Problem: at which pressure does the transverse speed of sound of Pd (fcc) reach 2.198 km/s, to within 0.007 km/s? We answer this with PBEsol calculations in VASP 6.6.1. Keep in mind that calculations are available only at 0, 2, 4, 6 and 8 GPa, so the answer has to be one of these settings.

The calculation at 4 GPa comes out at 2.162 km/s. The value is below the target. With only one point we cannot yet tell the direction, so we try 2 GPa, which gives 2.126 km/s. The linear estimate through the last two runs is about 6.0 GPa. At 6 GPa, the nearest setting available, the result is 2.196 km/s. This is within the tolerance, so the search stops here.